## Biaxial strain in the (001) plane as a control of the volume per atom in TiNb2VS8 (Cm)

Using PBEsol in the unnamed code, we search for the biaxial strain in the (001) plane at which TiNb2VS8 (Cm) has a volume per atom of 21.00 Å³, to within 0.05 Å³. Calculations are available only at 0, +1, +2 and +3 %.

The first run, at 0 %, gives 20.68 Å³. It is known that stretching a crystal usually gives it more volume. As the result was too low, the search moved to +2 % and obtained 21.28 Å³. The linear estimate from the last two runs places the target near +1.1 %. We run at +1 %, the closest available setting, and obtain 20.97 Å³. With this, the search for 21.00 Å³ is complete after three runs.